LaAuGe (P6_3mc): adjusting biaxial strain in the (0001) plane to obtain a required density

The aim is to find the biaxial strain in the (0001) plane at which LaAuGe (P6_3mc) attains a density of 9.39 g/cm³ (tolerance 0.01 g/cm³). Calculations with r2SCAN+SOC in the unnamed code are used to answer this. Only the settings -1.5, -0.75, 0, +0.75 and +1.5 % are accessible to the calculations.

The first run, at -1.5 %, gives 9.59 g/cm³. At this stage the result is too high. It is known that stretching a crystal usually lowers its density. The search therefore moves to 0 %, where the value is 9.49 g/cm³.

From the last two runs, a linear estimate puts the target at approximately +1.50 %. The nearest setting that can be used is +1.5 %, which gives 9.39 g/cm³. This meets the target within the tolerance. The search concludes after three runs.